At which share of Sb replaced by As does ScSb (rock salt) reach a volume per atom of 21.11 Å³, within 0.20 Å³? We answer that by running PBEsol calculations in VASP 6.6.1. The runs are limited to 0, 25, 50, 75 and 100 %, with nothing in between.

The first run, at 100 %, gives 19.88 Å³. Too low on the first try, and that was at the end of the range, so there is nothing further in that direction. We go to 50 %, which comes out at 22.27 Å³. If you draw a straight line through the last two points, it reaches the target near 74 %. So we go to 75 %, the closest available, and get 21.09 Å³. This result meets the target within the tolerance, and with three runs made, we're finished.